Question: which of 12 films that contain oxygen has an ionisation energy of 6.50 eV, within 0.20 eV? The ionisation energy is calculated with HSE03 in the unnamed plane-wave code, one candidate at a time. Structures: relaxed with PBEsol prior to the calculations reported here. The candidates and their band gap, taken from earlier calculations:

| candidate | crystal structure | film | band gap (eV) |
|---|---|---|---|
| Li2VAlO4(100) | – | 10 Å, V at the surface | 2.65 |
| MgZn2CuO4(110) | – | 8 Å, Mg at the surface | 2.78 |
| Li10V3Al5Co2O20(100) | – | 10 Å, Co at the surface | 0.38 |
| ZnCdO2(11-20) | P3m1 | 10.1 Å | 1.83 |
| TiO2(110) | – | 10 Å, O at the surface | 2.65 |
| MgCdO2(10-10) | R-3m | 5.4 Å | 1.34 |
| YNbO4(100) | P2_1 | 15.3 Å | 3.76 |
| SiGeO4(010) | Cmmm | 15.3 Å | 3.81 |
| ZrTiO4(100) | Pmn2_1 | 5.8 Å | 5.53 |
| Li2NbBiO6(11-20) | R-3 | 10.4 Å | 2.03 |
| NbVO5(010) | Cm | 5.5 Å | 2.92 |
| Ta2O5(010) | Cmmm | 19.5 Å | 2.10 |

The selection uses a trend seen in earlier results for films that contain oxygen: a larger band gap mostly comes with a higher ionisation energy.

The search begins with Li2NbBiO6(11-20), for which the calculated ionisation energy is 8.06 eV. Above target, so the next choice is Li10V3Al5Co2O20(100), with a smaller band gap of 0.38 eV. It yields 4.25 eV. The straight line through the two latest results reaches the target near a band gap of 1.35 eV. The nearest candidate left is MgCdO2(10-10), at 1.34 eV, which gives 4.63 eV. The result is too low. ZnCdO2(11-20), with a larger band gap of 1.83 eV, follows and gives 6.45 eV. This crystal satisfies the tolerance for the target value 6.50 eV, which ends the search after four runs.